## Finding the strain along [1-100] under uniaxial stress that sets the minimum direct gap of Si3Ge3N8 (P-6)

Goal: find the strain along [1-100] under uniaxial stress that gives Si3Ge3N8 (P-6) a minimum direct gap of 3.024 eV, to within 0.010 eV. Each run is a PBE calculation in VASP 6.6.1. The structures were relaxed beforehand with PBEsol. The available settings are -1.5, 0, +1.5 and +3 %. No other settings can be run.

The first run, at −1.5 %, gives 3.177 eV. After a first run at the end of the range that came out too high, only one direction is left. +1.5 % gives 3.018 eV. The value is close enough. The search ends after two runs. For exactly 3.024 eV, interpolation gives about +1.39 %.